This section searches 10 crystals of space group R-3m for a minimum direct gap of 3.774 eV, within 0.300 eV. Calculations are done individually with GPAW, using GLLB-SC. The input structures were relaxed with PBEsol prior to this work.

The mean atomic mass of each candidate is already known and is listed below.

```
candidate  mean atomic mass (u)
KBiS2                        78
Hf5SiN8                      74
NaTaN2                       58
InAlN2                       42
BaCdF4                       54
GaInN2                       53
CaCdF4                       38
Zr3Ge3N8                     43
ZrSn3S8                      59
SrCdF4                       46
```

The selection uses a trend from earlier results for crystals of space group R-3m: where the mean atomic mass is higher, the minimum direct gap is mostly smaller.

First run: Zr3Ge3N8, with a minimum direct gap of 3.089 eV.

Below target. Next is CaCdF4, with a lower mean atomic mass (38 u). Result: 8.300 eV.

A linear estimate from the last two results gives a mean atomic mass of roughly 42 u. The closest remaining candidate is InAlN2 (42 u), with a result of 3.587 eV.

With this result the target of 3.774 eV is met. This is the crystal sought.